Using VASP with PBE, runs for Mn3CoSi4 (R3) at different values of pressure are made until the lattice parameter c comes within 0.0050 Å of 7.7027 Å. We can run at 0, 2, 4 and 8 GPa, with nothing in between.

The search starts at 0 GPa, which gives 7.7534 Å.

Because pressure usually shortens the lattice parameters, a value that is too high means stepping toward 2 GPa. Result: 7.7287 Å.

A straight line through the last two runs reaches the target near 4.1 GPa. The nearest available setting is 4 GPa, which gives 7.7049 Å.

This meets the tolerance. Search finished.